Effect of share of In replaced by Al on the mean nearest-neighbour distance of GaInSbAs (P2)

The search determines the share of In replaced by Al at which the mean nearest-neighbour distance of GaInSbAs (P2) reaches 2.584 Å to within 0.003 Å, using PBEsol calculations in GPAW 26.7.0. Values exist only at 0, 33.3, 66.7 and 100 %, with no intermediate settings.

A first calculation at 100 % yields 2.527 Å. The next run uses 66.7 % and gives 2.539 Å. It lies on the only remaining side, because the first run, at an extreme setting, was too low. Continuing in the same direction to 33.3 % gives 2.557 Å. Going further in the same direction, the run at 0 % gives 2.583 Å. This meets the target within the tolerance and concludes the search.